### Target density of WSi2 (P6_222): scan over biaxial strain in the (0001) plane

The task was to find the biaxial strain in the (0001) plane at which the density of WSi2 (P6_222) reached 10.3 g/cm³, within 0.1 g/cm³. This was answered with calculations using PBE in Quantum ESPRESSO. The available settings were -4.5, -3, -1.5 and 0 %, and no runs were made at other values.

At 0 %, the first calculation gave 9.8 g/cm³. The next setting followed from physics: stretching a crystal usually lowers its density. As the value was too low, we ran -3 %, which gave 10.1 g/cm³. The last two runs, joined by a straight line, pointed to about -5.0 %. The next run was therefore made at -4.5 %, the nearest available setting, and gave 10.3 g/cm³. That result was close enough to 10.3 g/cm³, so the search stopped after three runs.

Below, the runs are listed in the order they were made.

| strain (%) | density (g/cm³) |
|---|---|
| 0 | 9.8 |
| -3 | 10.1 |
| -4.5 | 10.3 |